## Biaxial strain in the (0001) plane as a control on the maximum zone-centre phonon frequency without LO shift of ZnSiN2 (R3m)

Using PBE in VASP, we look for the biaxial strain in the (0001) plane that brings the maximum zone-centre phonon frequency without LO shift of ZnSiN2 (R3m) to 1003 cm⁻¹, allowing a tolerance of 2 cm⁻¹. No settings other than -1.6, -0.8, 0, +0.8 and +1.6 % were considered in the runs.

The first run, at 0 %, gives 985 cm⁻¹. The value is too low, but with only one point the direction is unclear. A run at +0.8 % gives 977 cm⁻¹. The last two runs, joined by a straight line, point to roughly -1.80 %. At -1.6 %, the closest setting available, the value is 1004 cm⁻¹. This meets the target of 1003 cm⁻¹ within the tolerance, which concludes the search after three runs.